My goal was a transverse strain of -0.6 % for Cd6TeSe5 (R3), within 0.1 %, by adjusting the strain along [0001] under uniaxial stress. I did the calculations in LAMMPS 22 Jul 2025 at the bond-order level. The settings available to me are -2, -1, +1 and +2 %, and nothing in between.

I started at +1 % and got -0.3 %. The last result was too high, and since a crystal that is stretched in one direction usually shrinks across it, +2 % was the sensible next setting. That run gave -0.6 %. Close enough to the target, so I stopped here.